**Share of Ni replaced by Co and the Poisson's ratio of Ni4Si3Ge (Pm)**

This search looked for the share of Ni replaced by Co that brought the Poisson's ratio of Ni4Si3Ge (Pm) to 0.3199, within 0.0003, using PET-OMat-S calculations in UPET. The settings open to the runs were limited to 25, 50, 75 and 100 %.

The search began at 25 %, which gave 0.3206. Starting from an extreme setting gave a value that was too high. With every remaining setting on one side, 50 % was tried next, and the result was 0.3198. Since this lay within the tolerance, the search was complete.